**Searching among films that contain tungsten for a target surface energy**

The target is a surface energy of 0.458 J/m², within 0.040 J/m², among 11 films that contain tungsten. Calculations with MACE-MPA-0 in MACE 0.3.16 were done for one candidate at a time.

The table below lists the mean nearest-neighbour distance of each candidate, taken from earlier calculations.

| candidate | crystal structure | film | mean nearest-neighbour distance (Å) |
|---|---|---|---|
| WMo2(001) | Fmmm | 6.7 Å | 2.7155 |
| TaWSi4(100) | C2/m | 16.0 Å | 2.5993 |
| WMoN(100) | I-4m2 | 8.5 Å | 2.0973 |
| WMo3N2(100) | Imm2 | 6.3 Å | 2.0868 |
| TiW4(100) | C2/m | 19.2 Å | 2.7129 |
| WMo(010) | Cmmm | 6.7 Å | 2.7208 |
| Ir3W(0001) | P6_3/mmc | 6.6 Å | 2.6715 |
| CaWO4(101) | I4_1/a | 4.7 Å | 1.8927 |
| ZrWC2(11-20) | P-6m2 | 7.7 Å | 2.1385 |
| TiCr2WC2(110) | P4mm | 8.5 Å | 1.9641 |
| TiWSi2(100) | Imm2 | 9.3 Å | 2.5303 |

Previous results indicate that, for films that contain tungsten, those with a larger mean nearest-neighbour distance tend to have a higher surface energy as well. I used this to select the candidates.

The first candidate is TiCr2WC2(110), and its surface energy comes out as 2.305 J/m². As this is too high, a crystal with a smaller mean nearest-neighbour distance was needed, and CaWO4(101), at 1.8927 Å, gives 0.483 J/m². As this falls within the tolerance, this crystal is the one sought, and no further crystals were examined.